**Screening crystals that contain sulfur by effective hole mass**

Among 11 crystals that contain sulfur, we looked for one with an effective hole mass of 1.01 mₑ, allowing 0.05 mₑ, and evaluated the candidates one by one with r2SCAN+D4 in VASP 6.6.1.

For each candidate the band gap is already known from earlier calculations:

| candidate | structure | band gap (eV) |
|---|---|---|
| In4TeSeS2 | P3m1 | 0.66 |
| SiTeS | Ima2 | 1.34 |
| ZnHgS2 | P-4m2 | 0.94 |
| Be4CdSe2S3 | R3m | 2.54 |
| Zn4CdSe2S3 | R3m | 1.82 |
| Sb2TeSeS | Pm | 0.63 |
| Hg3Bi2S2Cl8 | C2/m | 3.37 |
| Bi4Se3SCl4 | Pm | 2.02 |
| GaInS2 | P6_3mc | 1.49 |
| Si2Te3S | Cm | 0.96 |
| Ga2SeS | P6_3mc | 1.70 |

The choice is guided by earlier results for crystals that contain sulfur, in which a larger band gap mostly came with a larger effective hole mass.

For Bi4Se3SCl4, the first candidate, the effective hole mass is 1.49 mₑ.

Since the result is too high, we chose SiTeS, whose band gap is smaller at 1.34 eV, and obtained 1.00 mₑ.

With this the target of 1.01 mₑ is met within the tolerance, and this crystal is the answer.